Exercise: at which strain along a shortest lattice vector under uniaxial stress does the film height of ZrHfTe2Se2 (single layer) reach 3.54 Å, within 0.01 Å? We answer this with calculations using PET-MAD-S 1.6 in UPET. Only the following settings can be computed: 0, +1.5, +3 and +6 %.

First, a run at 0 %. This gives 3.64 Å.
Step 2. The value from the first run is too high. That run used an end setting, so all remaining settings lie on one side of it. We take +1.5 % next. The result is 3.61 Å.
The last two runs define a straight line. On it, the target lies at roughly +5.0 %. The closest setting we can use is +6 %, which gives 3.54 Å.
This is within the tolerance, so the search ends.